Crystals of space group C2 screened by effective electron mass

Here the question is which of 15 crystals of space group C2 reaches an effective electron mass of 1.523 mₑ, give or take 0.060 mₑ. The effective electron mass is computed for one candidate at a time, with r2SCAN in the unnamed plane-wave code.

From earlier calculations we already know the band gap of every candidate, as the following table shows.

<table>
<tr><th>candidate</th><th>band gap (eV)</th></tr>
<tr><td>Si6GeSnO16</td><td>4.725</td></tr>
<tr><td>Mg2Cd2HgTeSe4</td><td>1.412</td></tr>
<tr><td>Li2TaNbO6</td><td>4.250</td></tr>
<tr><td>Li2Nb2N3F3</td><td>1.833</td></tr>
<tr><td>Ga3In2As5</td><td>0.533</td></tr>
<tr><td>Al2Ag2TeSe3</td><td>1.693</td></tr>
<tr><td>Zn2Sn2As3P</td><td>0.533</td></tr>
<tr><td>Mg2Cd3Sn3O8</td><td>1.062</td></tr>
<tr><td>Li4ZrCO6</td><td>5.003</td></tr>
<tr><td>ScGaSi2O7</td><td>4.877</td></tr>
<tr><td>Li2Al2TeSe3</td><td>3.141</td></tr>
<tr><td>Ga2CuAgTe2S2</td><td>0.769</td></tr>
<tr><td>GaAg2BTe2Se2</td><td>1.214</td></tr>
<tr><td>In2Au2SeS3</td><td>1.736</td></tr>
<tr><td>Mg2ZnCd2HgTe6</td><td>1.363</td></tr>
</table>

Among crystals of space group C2, a larger band gap has mostly gone with a larger effective electron mass in earlier results. This guides which candidate to try next.

First, Mg2Cd3Sn3O8 is calculated, with a result of 1.044 mₑ. The result lies below the target, so we pick Li2Nb2N3F3, whose band gap of 1.833 eV is larger. Its result is 1.548 mₑ. This crystal therefore meets the target of 1.523 mₑ, and the search is complete.